**Finding a crystal with a given Young's modulus among crystals that contain titanium**

The aim of this search is to find which of 8 crystals that contain titanium has a Young's modulus of 167.13 GPa, within 8.00 GPa. The Young's modulus is calculated with PET-OMAD-S in UPET for one candidate at a time. The mean nearest-neighbour distance of each candidate, known from earlier calculations, is listed in the table below.

```
candidate    structure  mean nearest-neighbour distance (Å)
HfTi3Si2Ge2         Pm                                2.533
Ti2TaBi         P4/mmm                                2.858
HfTiGe2         Pmn2_1                                2.609
TiAl2Ag         P4/mmm                                2.790
Ti6ZnSn          P-6m2                                2.842
Ti3Al3C5      P6_3/mmc                                2.046
TiPtMo6           Pm-3                                2.533
ZrTiN2            R-3m                                2.167
```

The choice was guided by a trend seen in earlier results for crystals that contain titanium, namely that a larger mean nearest-neighbour distance mostly comes with a lower Young's modulus.

The first candidate is TiPtMo6, and its Young's modulus comes out as 274.91 GPa.

The value exceeds the target, and the search therefore moves to a larger mean nearest-neighbour distance. For Ti6ZnSn, with a mean nearest-neighbour distance of 2.842 Å, the result is 163.77 GPa.

This value meets the target within the tolerance, so this crystal is the one being looked for.